## Adjustment of biaxial strain in the (0001) plane to reach a specified maximum zone-centre phonon frequency without LO shift for TiSnS4 (P-3m1)

A target maximum zone-centre phonon frequency without LO shift of 370.55 cm⁻¹ for TiSnS4 (P-3m1), within 1.00 cm⁻¹, is approached by varying the biaxial strain in the (0001) plane, with each run computed using PBE+D3(BJ) in GPAW. Runs could be performed at 0, +0.8, +1.6 and +2.4 % only.

A value of 372.60 cm⁻¹ results from the initial calculation at 0 %. The value from the first run at an extreme setting was found to be too high, which left settings on one side only. +0.8 % was taken next and gave 367.00 cm⁻¹. No setting meets the tolerance. The neighbouring settings 0 % and +0.8 % give results either side of the target of 370.55 cm⁻¹, but neither lies close enough. The nearer is 0 %, with 372.60 cm⁻¹, and a straight line between the two results reaches 370.55 cm⁻¹ at about +0.29 %.